The question was which of 11 crystals that contain aluminium has a band gap of 7.24 eV, within 0.20 eV. We calculated the band gap for one candidate at a time with HSE06 in VASP 6.6.1. Structure relaxation had been done in advance, with r2SCAN.

The candidates and their already known mean atomic masses were as follows.

```
candidate	mean atomic mass (u)
AlIn3Sb2P2 (C2)	84.61
AlS (Pnnm)	29.52
TaAl (Cmmm)	103.97
Al3CuP2Se2 (P-4m2)	45.55
Al3GaCd2Se8 (C2)	71.95
MgAl2O4 (spinel)	20.32
Al3GaSbAs3 (Amm2)	62.15
Al2TeS (Fmmm)	53.41
YSc2AlO6 (R-3)	30.18
AlGaIn2N4 (I-4)	47.80
AlCuSe2 (R3m)	62.12
```

Earlier results for crystals that contain aluminium showed that those with a higher mean atomic mass mostly have a smaller band gap. This guided the choice of candidates.

The search began with AlCuSe2. Its band gap was 0.23 eV. Too low. The next candidate, MgAl2O4, had a lower mean atomic mass of 20.32 u and came out at 7.18 eV. That matched the target of 7.24 eV, and no further crystals were checked.